### Finding the biaxial strain in the (001) plane at which InCuGeSe4 (I-4) reaches a chosen volume per atom

Using VASP 6.6.1 with r2SCAN, several runs were made to find the biaxial strain in the (001) plane at which InCuGeSe4 (I-4) has a volume per atom of 25.528 Å³, allowing a difference of 0.040 Å³. Calculations can only be carried out at the following settings: -2, -1, 0, +1 and +2 %.

The value at 0 %, the first setting tried, is 25.743 Å³. The current result is too high. From physics it is known that stretching a crystal usually gives it more volume. Following this, the next run used -2 % and gave 25.305 Å³. Drawing a straight line through the last two results puts the target at about -1.0 %. The closest available setting is -1 %, and there the value is 25.511 Å³. With this value inside the tolerance, the search is finished.

The table below lists all the runs described above, in the order in which they were made.

| strain (%) | volume per atom (Å³) |
|---|---|
| 0 | 25.743 |
| -2 | 25.305 |
| -1 | 25.511 |